This section asks one question. What pressure gives Li (bcc) a product of resistivity and mean free path of 8.692 ×10⁻¹⁶ Ω m², within 0.070 ×10⁻¹⁶ Ω m²? Runs with r2SCAN+D4 in VASP settle it. Only the settings 0, 1, 2 and 4 GPa are available for runs.

The first run, at 0 GPa, gives 9.643 ×10⁻¹⁶ Ω m². The search started from an extreme setting. That run gave a value that was too high. All remaining settings therefore lie on one side. The next choice was 1 GPa, which gave 8.999 ×10⁻¹⁶ Ω m². The last step went the right way but not far enough. So the next run is at 2 GPa, further on. It gives 8.647 ×10⁻¹⁶ Ω m². This meets the target of 8.692 ×10⁻¹⁶ Ω m² within the tolerance. The search ends after three runs. The runs suggest, by interpolation, that 8.692 ×10⁻¹⁶ Ω m² is reached exactly at about 1.87 GPa.

All runs described above are listed here in order.

| pressure (GPa) | resistivity × mean free path (×10⁻¹⁶ Ω m²) |
|---|---|
| 0 | 9.643 |
| 1 | 8.999 |
| 2 | 8.647 |